Our target is a volume per atom of 15.74 Å³ for ZrAlNi (P-62m), within 0.02 Å³, and the setting to vary is the share of Zr replaced by Hf. Each run is a PET-OMat-S calculation in UPET. Any answer has to come from a short list, since runs are available at 0, 33.3, 66.7 and 100 % and nowhere in between.

At 100 %, the starting point, the result is 15.62 Å³. The search began at an extreme setting, and the result came out too low. That leaves settings on one side only. Trying 33.3 % next gives 15.88 Å³. If the last two results are joined by a straight line, the target lies at about 69 %. The nearest setting available, 66.7 %, gives 15.75 Å³. The result is within the tolerance, so the search finishes after three runs.